### Biaxial strain in the (110) plane and the volume per atom of LaRu2Ge2 (I4/mmm)

We search for the biaxial strain in the (110) plane that brings the volume per atom of LaRu2Ge2 (I4/mmm) to 18.87 Å³ within 0.05 Å³, using PBE in CP2K. The available runs cover -2, -1, 0, +1 and +2 % and no settings in between.

The first run, at -2 %, gives 18.77 Å³.

The current result is too low, and stretching a crystal usually gives it more volume. The search therefore tries 0 % next and obtains 19.30 Å³.

With the target bracketed by -2 % and 0 %, the next setting is -1 %. It returns 19.03 Å³.

No setting meets the tolerance. The target of 18.87 Å³ lies between the results for the neighbouring settings -2 % and -1 %, but neither result comes close enough. The nearer one is -2 %, with 18.77 Å³, and a straight line between the two results reaches the target at about -1.6 %.

The following table collects all runs from this study in the order they were carried out.

```
strain (%),volume per atom (Å³)
-2,18.77
0,19.30
-1,19.03
```